**Dependence of the band gap of AlN (rock salt) on share of Al replaced by In**

The question addressed is at which share of Al replaced by In the band gap of AlN (rock salt) comes to 2.14 eV, within 0.20 eV. It is answered with rVV10 calculations in Quantum ESPRESSO. Structural relaxation had been carried out separately, with PBE, prior to these calculations. Runs are restricted to 0, 25, 50, 75 and 100 %.

At 75 %, a value of 0.33 eV is obtained in the first run.
The value lies below the target. To establish the direction, a further run is made at 100 %, which gives 0.00 eV.
Since the last step was in the wrong direction, 50 % is tried instead. It yields 1.16 eV.
A linear estimate from the last two runs places the target at about 8 %. The run is made at 0 %, the nearest available setting, and gives 4.59 eV.
From a straight line through the two most recent results, the target is expected near 36 %. At 25 %, the closest available setting, 2.02 eV is obtained.
This lies within the tolerance of the target, and the search is stopped here.